The task is to find, among 8 crystals of three elements, one with a minimum direct gap of 1.04 eV, give or take 0.05 eV. Each candidate is calculated in turn with PBEsol in SIESTA. Previous work has computed the mean nearest-neighbour distance for each candidate. The table collects these values.

| candidate | structure | mean nearest-neighbour distance (Å) |
|---|---|---|
| K4ZnAs2 | R-3m | 2.90 |
| BaZrN2 | P4/nmm | 2.23 |
| Zn4Se3S | Pm | 2.38 |
| ScInS3 | Cm | 2.52 |
| Al3As2P | P3m1 | 2.42 |
| Li9BiSb2 | Immm | 2.83 |
| ScAlN2 | P-3m1 | 2.13 |
| Hf2N2O | Cc | 2.04 |

Earlier results for crystals of three elements show a pattern. Those with a larger mean nearest-neighbour distance mostly have a smaller minimum direct gap. That helps steer the search. The first calculation is for Hf2N2O. It yields 2.32 eV. The result is too high. The next pick is ScInS3, with a larger mean nearest-neighbour distance of 2.52 Å. It returns 1.04 eV. This crystal matches 1.04 eV closely enough. The search is over.